For Pt (fcc), we search for the biaxial strain in the (001) plane that brings the density to 21.67 g/cm³, accepting any result within 0.01 g/cm³. All runs use PET-OMAD-S in UPET 0.3.1. Runs are available at -1.5, -1, -0.5 and 0 % and at no other settings.

The first run, at 0 %, gives 21.60 g/cm³. The value obtained so far is too low. Since stretching a crystal usually lowers its density, the next run uses -0.5 %, which gives 21.63 g/cm³.

At -1 %, the available setting closest to the linear estimate of -1.17 % from the last two runs, the result is 21.67 g/cm³. The result is close enough to the target of 21.67 g/cm³, and no further runs are needed.